Finding the biaxial strain in the (001) plane that gives AlGaNiRu (P4mm) the wanted Fermi velocity

At what biaxial strain in the (001) plane does AlGaNiRu (P4mm) reach a Fermi velocity of 5.517 ×10⁵ m/s, within 0.003 ×10⁵ m/s? To find out, I run calculations with r2SCAN in GPAW 26.7.0. These calculations start from structures relaxed earlier with PBEsol. Runs are possible only at the following settings: -3, -2, -1 and 0 %.

At 0 % the result is 5.581 ×10⁵ m/s.

The value from the first run, taken at an end of the range, was too high. The settings left to try all lie on the same side of it. Of these, -1 % is next, with a result of 5.518 ×10⁵ m/s.

This meets the target of 5.517 ×10⁵ m/s within the tolerance, which ends the search.